The search looked for a maximum zone-centre phonon frequency without LO shift of 258 cm⁻¹, within 20 cm⁻¹, among 12 crystals of space group Imm2. Each candidate was calculated in turn in the unnamed plane-wave code at the PBEsol level.

The candidates are listed below with their known mean atomic mass.

| candidate | mean atomic mass (u) |
|---|---|
| Al2Ga2InAs5 | 68.28 |
| Ti2RuMoN2 | 53.46 |
| Sr2Ca2As2O | 60.18 |
| Al3Sb2As | 66.56 |
| Sr2Ca2Bi2O | 98.48 |
| HfTaMoC3 | 81.90 |
| NbMoN2 | 54.22 |
| GaIn2As3 | 87.35 |
| Cu2GeTe3 | 97.09 |
| Ga2In3As5 | 85.85 |
| BaSrHf2O6 | 67.79 |
| Sr2Ca2Sb2O | 73.56 |

The search was guided by a trend seen earlier for crystals of space group Imm2: where the mean atomic mass was higher, the maximum zone-centre phonon frequency without LO shift was mostly lower.

Al3Sb2As was calculated first. Its maximum zone-centre phonon frequency without LO shift was 342 cm⁻¹.

A candidate with a higher mean atomic mass was needed because the result was too high. Sr2Ca2Sb2O, with 73.56 u, gave 348 cm⁻¹.

The result for Sr2Ca2Sb2O moved away from the target, against the rule of thumb, so the mean atomic mass was not all that counted. To bring the value down, Ga2In3As5 was calculated next, its mean atomic mass being 85.85 u and thus higher. The result was 249 cm⁻¹.

The search ended with Ga2In3As5, whose result of 249 cm⁻¹ met the target of 258 cm⁻¹. In total, three runs were made.